### Crystals that contain scandium with a chosen longitudinal speed of sound

Question: which of 9 crystals that contain scandium has a longitudinal speed of sound of 7.1 km/s, within 0.1 km/s? The longitudinal speed of sound is calculated with MACE-MPA-0 in MACE 0.3.16, one candidate at a time. The mean atomic mass is known for all of them. It is listed below.

```
candidate  structure  mean atomic mass (u)
ScAs       rock salt                    60
ScTaAlGa        Pmm2                    81
ScFeO3           R32                    30
LuScAl2O6         R3                    37
ScInO3      P6_3/mmc                    42
Sc2TeO6          R-3                    35
La2ScGaO6      Fm-3m                    49
Sc2TeS2         Immm                    56
ScNiPt4         Cmmm                   147
```

The choice rests on earlier results for crystals that contain scandium. In these, the longitudinal speed of sound mostly falls as the mean atomic mass rises.

The search begins with ScFeO3, whose longitudinal speed of sound is 7.8 km/s. Too high. Next comes a crystal with a higher mean atomic mass, La2ScGaO6 (49 u). Result: 6.0 km/s. A straight line through the last two results puts the target at a mean atomic mass of about 37 u. Of the candidates left, LuScAl2O6 comes nearest, at 37 u. It gives 7.3 km/s. Linear estimate from the last two results: a mean atomic mass of about 39 u. The nearest remaining candidate is ScInO3 (42 u). Result: 6.4 km/s. Summary of the search. Expected range of the mean atomic mass: 37 u to 42 u. Untried candidates in that range: none. Closest result: LuScAl2O6, with 7.3 km/s. The search ends without finding the wanted crystal.